**Adjustment of strain along [0001] under uniaxial stress to reach a set transverse strain for GeSn (wurtzite)**

This search determined the strain along [0001] under uniaxial stress at which the transverse strain of GeSn (wurtzite) equalled −0.422 % within 0.050 %, using MACE-MPA-0 in MACE. The available settings were limited to -2.4, -1.2, +1.2 and +2.4 %, and no runs were made at other values.

The run at +2.4 % came first and gave −0.545 %.

The result up to this point was too low. Because a crystal that is stretched in one direction usually shrinks across it, the setting was changed to +1.2 %. This gave −0.285 %. The search ended without a matching setting. Between +1.2 % and +2.4 %, which were adjacent, the results bracketed −0.422 % without either lying within the tolerance. The nearest value, −0.545 %, belonged to +2.4 %. A straight line through both results crossed −0.422 % near +1.8 %.